For Pt5Te3Se6S (P3m1), I want to know at which biaxial strain in the (0001) plane the mean nearest-neighbour distance equals 2.5809 Å to within 0.0009 Å. I run VASP with rev-vdW-DF2 at a series of settings to find out. For this question I am limited to the settings -1, -0.5, 0, +0.5 and +1 %, and I cannot place runs between them.

I started at +0.5 %, which gives 2.5850 Å. The value so far was too high. Since stretching a crystal usually moves its atoms apart, I moved to -0.5 %, on the side this points to, and obtained 2.5764 Å. From a straight line through the two most recent points, the target should be near +0.02 %. Running at 0 %, the closest available setting, gives 2.5806 Å. That is close enough to the target of 2.5809 Å, and the search ends here.

I have collected every run mentioned above in the following table, in the order in which I made them.

\begin{tabular}{lr}
\hline
strain (\%) & mean nearest-neighbour distance (Å) \\
\hline
0.5 & 2.5850 \\
-0.5 & 2.5764 \\
0 & 2.5806 \\
\hline
\end{tabular}